Matching a wanted band gap among crystals of three elements

Which of 11 crystals of three elements has a band gap of 1.4 eV, within 0.2 eV? To answer this, the candidates are calculated one at a time with PBEsol in CP2K 2026.2. All structures had first been relaxed with LDA.

The following table gives the mean atomic mass of every candidate. This property is known in advance.

| candidate | structure | mean atomic mass (u) |
|---|---|---|
| Pd2GeSn | Pmn2_1 | 101 |
| SiGeO4 | P2_1 | 27 |
| NiIrSi2 | P4mm | 77 |
| MgZn2S3 | Cc | 42 |
| NiPdSi2 | P4mm | 55 |
| LaNbO4 | P-4m2 | 49 |
| TaNbO5 | Pm | 51 |
| Si2GeN4 | Pm | 26 |
| InCuO | Cmme | 65 |
| MgZnSe2 | P6_3mc | 62 |
| Zr2AlC | P6_3/mmc | 55 |

For crystals of three elements, a higher mean atomic mass mostly goes with a smaller band gap. The search uses this as a guide.

First, MgZn2S3 is calculated. The result is 2.5 eV. The value is too high. So the search moves to a higher mean atomic mass. The next candidate is NiPdSi2 (55 u), which gives 0.0 eV. By a linear estimate, the target needs a mean atomic mass of about 48 u. Among the remaining crystals, LaNbO4 is closest (49 u). It gives 1.3 eV. This is the crystal that was looked for. The search ends here.